Which biaxial strain in the (0001) plane brings Hf2InC (P6_3/mmc) to the desired volume per atom

The question was at which biaxial strain in the (0001) plane the volume per atom of Hf2InC (P6_3/mmc) comes to 18.18 Å³, within 0.06 Å³. I answered it by calculations with PBE in VASP. Runs are possible only at the following settings: 0, +1.5, +3 and +4.5 %.

I began at +4.5 %, which gave 19.01 Å³. It is known that stretching a crystal usually gives it more volume. As the value was too high, the next run used +3 %, and the result was 18.61 Å³. On a straight line through the two latest runs, the target falls at about +1.4 %. The run at +1.5 %, the closest available, gave 18.20 Å³. As this is within the tolerance, no further runs were needed. The search took three runs in total.